## Selecting from crystals of three elements by formation energy

Goal: a formation energy of -0.3322 eV/atom (tolerance 0.0800 eV/atom) among 11 crystals of three elements. Method: SevenNet-0 in SevenNet, one candidate per run. From earlier calculations I already have the mean nearest-neighbour distance for every candidate, as shown in the following table.

| candidate | structure | mean nearest-neighbour distance (Å) |
|---|---|---|
| BaFe4Sb12 | Im-3 | 2.6307 |
| AlGaSe3 | C2/m | 2.4701 |
| Sr2CuO3 | Immm | 2.1515 |
| HfTiSi4 | Amm2 | 2.5484 |
| GaIn2Sb3 | P3m1 | 2.7876 |
| ZrNbC2 | R-3m | 2.2857 |
| Mg3HgO4 | P2/m | 2.1751 |
| MnFeCo2 | P4mm | 2.4012 |
| CaRuO3 | cubic perovskite | 2.1298 |
| Fe2CoNi | Pmmm | 2.5149 |
| Zr2AlC | P6_3/mmc | 2.4948 |

Among crystals of three elements, earlier results indicate that a larger mean nearest-neighbour distance usually comes with a higher formation energy. This tells me which candidate to try. Starting candidate: Sr2CuO3, result -2.1149 eV/atom. The result is below the target. Next came BaFe4Sb12, with a larger mean nearest-neighbour distance of 2.6307 Å, which gave -0.2088 eV/atom. Linear estimate: mean nearest-neighbour distance of about 2.5997 Å. Nearest remaining candidate: HfTiSi4, 2.5484 Å. Result: -0.5851 eV/atom. I stopped after three runs without finding the crystal. Given the search rule and my results, its mean nearest-neighbour distance should lie between 2.5484 Å and 2.6307 Å, and every untried candidate falls outside that range. The best I reached was -0.2088 eV/atom for BaFe4Sb12.